This entry records the search for a crystal, among 9 crystals that contain tin, with a minimum direct gap of 1.49 eV, within 0.08 eV. The minimum direct gap is calculated with PBE in PySCF, one candidate at a time. For all candidates, the mean atomic mass is available in advance, as shown below.

| candidate | mean atomic mass (u) |
|---|---|
| SnS2 (Fd-3m) | 60.94 |
| K2SnBr6 (P4/mnc) | 75.15 |
| CsSnBr3 (cubic perovskite) | 98.27 |
| Ba2TiSnO6 (Amm2) | 53.72 |
| TiSnPb2O6 (R3m) | 67.70 |
| HfSnO4 (P-4m2) | 60.20 |
| Cs2SnI4Br2 (Imm2) | 116.88 |
| Ca2ZrSnO6 (P4/mmm) | 38.61 |
| Si3SnC4 (P3m1) | 31.38 |

Earlier results for crystals that contain tin show that those with a higher mean atomic mass mostly have a smaller minimum direct gap. This trend guides the choice of the next candidate.

Calculated first, Ca2ZrSnO6 gives a minimum direct gap of 2.86 eV.

That is too high, so the next candidate has a higher mean atomic mass: K2SnBr6, at 75.15 u. It gives 1.47 eV.

The deviation from the target is within the tolerance, which identifies this crystal as the one sought.